## LiCoF4 (P2_1/c): the strain along [100] under uniaxial stress for a given mean nearest-neighbour distance

This search looks for the strain along [100] under uniaxial stress that gives LiCoF4 (P2_1/c) a mean nearest-neighbour distance of 1.9249 Å ± 0.0005 Å. The runs are made with PBE in the unnamed code. Results can be obtained at -3, -2, -1 and 0 % only.

The first run, at 0 %, gives 1.9273 Å.

So far the value is too high. It is known that stretching a crystal usually moves its atoms apart. This points to -1 % as the next setting. The result is 1.9251 Å. This meets the target of 1.9249 Å. The search took two runs.